**Searching films that contain gallium for a given ionisation energy**

Which of these 13 films that contain gallium has an ionisation energy of 5.168 eV, within 0.040 eV? The ionisation energy is calculated with LDA in Quantum ESPRESSO 7.5, one candidate at a time.

Here are the candidates together with their band gap, as found in earlier calculations.

```
candidate,crystal structure,film,band gap (eV)
Li3AlGa2O6(100),C2/m,4.3 Å,2.2
GaInAsP(11-20),R3m,8.1 Å,1.1
AlGaInAs3(11-20),P3m1,6.1 Å,0.3
Y2Ga5In3N10(11-20),–,"8 Å, Y at the surface",1.2
GaCu2BSe4(100),I-4,5.3 Å,0.5
GaAl3As4(11-20),R3m,4.0 Å,1.7
GaP(10-10),wurtzite,13.2 Å,1.2
AlGaInN3(001),P2_1,9.8 Å,1.7
GaBP2(11-20),R3m,3.5 Å,1.5
GaInSbAs(11-20),P3m1,6.4 Å,0.3
GaAlN2(11-20),P3m1,6.2 Å,2.3
AlGaSbAs(11-20),R3m,4.1 Å,1.4
Ga2In3As2P3(010),Imm2,8.1 Å,0.9
```

The choice here is guided by earlier results for films that contain gallium, where a larger band gap has mostly come with a higher ionisation energy.

A first calculation for GaInAsP(11-20) yields an ionisation energy of 5.293 eV. That is too high, so the next candidate has a smaller band gap: Ga2In3As2P3(010), with 0.9 eV. It gives 5.162 eV. That is close enough to 5.168 eV, which makes this the crystal the search was after.